The question here is which of 8 crystals that contain germanium has a band gap of 1.303 eV, to within 0.100 eV. We calculate the band gap for one candidate at a time with PBEsol+D3(BJ) in SIESTA. The crystal structures were relaxed beforehand with PBE. The mean atomic mass of all candidates is already available, as shown in the following table.

```json
[
  {"candidate": "GeO2", "structure": "P6_3/mmc", "mean atomic mass (u)": 34.9},
  {"candidate": "GeSnO4", "structure": "Pmn2_1", "mean atomic mass (u)": 42.6},
  {"candidate": "GeSnC2", "structure": "P6_3mc", "mean atomic mass (u)": 53.8},
  {"candidate": "Si3Ge3N8", "structure": "C2", "mean atomic mass (u)": 29.6},
  {"candidate": "SiGeO4", "structure": "P6_3mc", "mean atomic mass (u)": 27.5},
  {"candidate": "Na4SiGeS5O", "structure": "Cm", "mean atomic mass (u)": 30.7},
  {"candidate": "SiGeO4", "structure": "P2_1", "mean atomic mass (u)": 27.5},
  {"candidate": "SrCaGe", "structure": "Pnma", "mean atomic mass (u)": 66.8}
]
```

Among crystals that contain germanium, a higher mean atomic mass has mostly gone with a smaller band gap in earlier results. We use this to choose the next candidate.

A first calculation, for SiGeO4 (P6_3mc), yields a band gap of 3.629 eV.

The result is too high. Choosing a higher mean atomic mass, we take GeSnC2, whose mean atomic mass is 53.8 u, and get 1.357 eV.

This crystal is the one sought, which ends the search after two runs.